Which of the crystals of space group P-3m1 that contain tin comes closest to the wanted density of states near the Fermi level

Among 16 crystals of space group P-3m1 that contain tin, one is sought whose density of states near the Fermi level equals 0.541 states/eV per atom to within 0.020 states/eV per atom. Candidates are calculated one by one with PBEsol in GPAW 26.7.0. The table lists the volume per atom of each candidate, taken from earlier calculations.

| candidate | volume per atom (Å³) |
|---|---|
| NiSnS2 | 17.193 |
| CoNiSn2 | 16.573 |
| Cd2SnTe2Se | 26.362 |
| ZnCu2SnO4 | 12.991 |
| LiAuSn2 | 21.955 |
| Cs2SiSnO4 | 16.331 |
| CoCuSn2 | 17.262 |
| AuPd3Sn2 | 16.995 |
| ZnAg2SnO4 | 13.835 |
| InAuSn2 | 25.543 |
| SnP | 24.652 |
| Zn2SnTe2Se | 23.450 |
| Au3PdSn4 | 21.732 |
| Ge2Sn | 26.673 |
| CoAuSn2 | 18.947 |
| AuPdSn2 | 20.924 |

For crystals of space group P-3m1 that contain tin, earlier results indicate that the density of states near the Fermi level is mostly lower where the volume per atom is larger. This serves as a guide.

Starting with AuPd3Sn2, the result is 0.352 states/eV per atom. This is too low, so a crystal with a smaller volume per atom is next: ZnCu2SnO4, with 12.991 Å³. It gives 0.570 states/eV per atom. By a linear estimate from the last two results, the target corresponds to a volume per atom near 13.524 Å³. ZnAg2SnO4, with 13.835 Å³, is the closest remaining candidate and gives 0.539 states/eV per atom. The target was 0.541 states/eV per atom. This crystal meets it within the tolerance, so the search stops here.